This memo tracks a search: for MgScGaSnN4 (Pm), what biaxial strain in the (100) plane brings the volume per atom to 13.683 Å³ within 0.020 Å³? Each run uses PBEsol in the unnamed code. Keep in mind that the calculations can only be done at 0, +1.2, +2.4 and +3.6 %.

First up is 0 %, giving 13.324 Å³. So far the result is too low. We know that stretching a crystal usually gives it more volume, so that points to +1.2 % as the next setting. It gives 13.476 Å³. A straight line through the last two runs reaches the target at about +2.8 %. The nearest available setting is +2.4 %, which gives 13.602 Å³. The straight line through the two most recent runs hits the target around +3.2 %. At +3.6 %, the nearest available setting, we get 13.684 Å³. The search ends here, since this is within the tolerance. Total: four runs.